**Adjusting the pressure to set the lattice parameter b of Co3PtSi2Ge2 (Pm)**

At which pressure does the lattice parameter b of Co3PtSi2Ge2 (Pm) reach 3.2457 Å, within 0.0040 Å? Calculations with r2SCAN in VASP answer this. We are restricted to the settings 0, 3, 6 and 12 GPa, since these are the only ones for which calculations can be run.

A first calculation at 0 GPa yields 3.2731 Å.

It helps here to recall that pressure usually shortens the lattice parameters. The value obtained so far is too high, so the next run uses 6 GPa, on the side this indicates, and yields 3.2257 Å.

A linear estimate from the last two runs places the target near 3.5 GPa. We take the nearest available setting, 3 GPa, and obtain 3.2484 Å.

This lies within the tolerance of the target, so the search ends after three runs.

The following table summarizes the runs just described, listed in the order in which they were made.

| pressure (GPa) | b (Å) |
|---|---|
| 0 | 3.2731 |
| 6 | 3.2257 |
| 3 | 3.2484 |